The target is an elastic constant C11 of 647.12 GPa, within 20.00 GPa. The candidates are 15 crystals of space group P6/mmm. They are calculated one after the other with PET-OMat-S in UPET 0.3.1. For each candidate, the mean nearest-neighbour distance is known from earlier calculations. The table shows these values.

| candidate | mean nearest-neighbour distance (Å) |
|---|---|
| FeNiGe2 | 2.47 |
| ThNi2 | 2.59 |
| LaLuIr6B4 | 2.37 |
| Nb | 2.70 |
| SrTiGa4 | 2.69 |
| ScZn3C2 | 2.34 |
| Hf4Tl3 | 2.91 |
| EuCo3Ag2 | 2.67 |
| VB2 | 1.92 |
| LaNi3Pb2 | 2.76 |
| KCo2Hg9 | 2.85 |
| Mg2WB6 | 1.98 |
| PrMn3C2 | 2.22 |
| CaZn2Pd3 | 2.69 |
| YbPt5 | 2.74 |

For crystals of space group P6/mmm, mean nearest-neighbour distance and elastic constant C11 mostly move in opposite directions in earlier results. A larger mean nearest-neighbour distance thus points to a lower elastic constant C11. This rule is limited to crystals of space group P6/mmm.

For the first candidate, SrTiGa4, the elastic constant C11 is 112.49 GPa. Below target. We move to a smaller mean nearest-neighbour distance and calculate VB2, at 1.92 Å. This gives 659.25 GPa. The result matches the target within the tolerance. The search ends with this crystal after two runs.